**Selection of crystals that contain scandium by elastic constant C13**

The objective is to find, among 13 crystals that contain scandium, a crystal whose elastic constant C13 is 4.36 GPa within 1.00 GPa. Each candidate is calculated separately with PBE+D3(BJ) in the unnamed plane-wave code.

For each candidate, the volume per atom is already known from previous calculations and is listed below.

| candidate | structure | volume per atom (Å³) |
|---|---|---|
| ScSbTe2S | R3m | 27.3 |
| ScInGeS | P3m1 | 24.4 |
| ScNbTe4 | P-6m2 | 27.0 |
| Sc2SeS2 | P-3m1 | 27.0 |
| ScInCS | P3m1 | 20.5 |
| ScBiTe2Se | R3m | 28.8 |
| Sc2Br3Cl3 | R3 | 28.0 |
| ScInSe3 | P3m1 | 27.3 |
| Sc2I3Br3 | R3 | 33.7 |
| ScNbSe4 | P-6m2 | 22.3 |
| ScAgO2 | P4/mmm | 14.0 |
| Sc2Br3F3 | R3 | 23.1 |
| Sc2TeSe | P3m1 | 23.9 |

Previous results for crystals that contain scandium suggest that a larger volume per atom is mostly accompanied by a lower elastic constant C13. The next candidate is chosen on this basis.

The search begins with ScNbTe4. Its elastic constant C13 is calculated as 17.10 GPa.

Since the result exceeds the target, the next candidate should have a larger volume per atom. This is Sc2I3Br3 (33.7 Å³), which gives 3.55 GPa.

This is the crystal in question, and no further candidates are examined.